Which share of As replaced by Sb gives Al5GaAs5P (Pm) a volume per atom of 28.5 Å³, to within 0.3 Å³? This is determined by calculations with PBE in VASP 6.6.1. Calculations are limited to 0, 40, 60, 80 and 100 %.

The search begins at 60 %, which gives 26.2 Å³. The value is too low, and a single point gives no direction. A second run at 100 % gives 28.4 Å³. This matches the target within tolerance. Two runs in total.